## A substitution energy target and a screen of point defects in crystals that contain tungsten

Among 9 point defects in crystals that contain tungsten, which one reaches a substitution energy of 1.39 eV, within 0.20 eV? Candidates are calculated one by one with PBEsol in the unnamed code. For each candidate, the change in volume per atom is available from earlier calculations:

```
candidate  crystal structure                                                             defect  change in volume (%)
WSi2                  P6_222                                         Au-doped, cell of 27 atoms                 2.017
WMo3C4                  Imm2                                         Ta-doped, cell of 32 atoms                 0.559
Ta2RuW                P4/mmm                                         Mo-doped, cell of 32 atoms                -0.348
WPbO4                 I4_1/a                                          P-doped, cell of 24 atoms                 4.565
Ni4W                    I4/m                                         Pt-doped, cell of 30 atoms                 1.603
RuWO4                P-42_1m                                          P-doped, cell of 24 atoms                 4.309
W2MoN3                 P-6m2  O-doped, +2% biaxial strain in the (0001) plane, cell of 24 atoms                 0.718
W2Mo3Si3                Ibam                                         Al-doped, cell of 32 atoms                 0.529
HfTi2WO8                  Pm                                         Ta-doped, cell of 48 atoms                 0.698
```

Going by earlier results for point defects in crystals that contain tungsten, those with a larger change in volume per atom mostly have a higher substitution energy. This guides which one to try.

Starting with Ta-doped HfTi2WO8, the result is 0.95 eV. The value falls short, so the choice falls on O-doped W2MoN3, which has a larger change in volume per atom of 0.718 %. It gives 0.18 eV. Here O-doped W2MoN3 breaks the rule of thumb, moving away from the target, so more than change in volume per atom matters. With the last result too low, Pt-doped Ni4W follows (change in volume per atom 1.603 %, which is larger), and it gives -0.20 eV. Against expectation, Pt-doped Ni4W lands further from the target, which shows that change in volume per atom isn't the only factor. Since the result is below the target, I picked Au-doped WSi2, with a larger change in volume per atom of 2.017 %, and got 1.39 eV. It falls within the tolerance, so the crystal has been found.